The aim is to find the biaxial strain in the (001) plane at which W2MoSi3Ge3 (I4mm) has a density of 9.604 g/cm³ (within 0.030 g/cm³), using r2SCAN calculations carried out with VASP 6.6.1. Only the settings -2, -1, 0, +1 and +2 % were accessible in the calculations.

At 0 %, the initial value is 9.927 g/cm³.

Because stretching a crystal usually lowers its density, a result that is too high points to +2 % as the next setting. That run gives 9.609 g/cm³.

The result meets the target of 9.604 g/cm³ within the tolerance, which ends the search.